# Determination of the biaxial strain in its plane that yields a prescribed mean nearest-neighbour distance in Sb2Te2Se (single layer)

Calculations with PBE in VASP 6.6.1 are used to find the biaxial strain in its plane for which Sb2Te2Se (single layer) attains a mean nearest-neighbour distance of 2.966 Å, to within 0.001 Å. The settings considered here are restricted to -1, -0.5, 0, +0.5 and +1 %.

An initial run is made at 0 % and results in 2.975 Å. It is known that stretching a crystal usually moves its atoms apart. With the current value too high, the calculation was therefore repeated at −1 %, which yielded 2.966 Å. The result is therefore sufficiently close to the target of 2.966 Å, and no further runs were needed.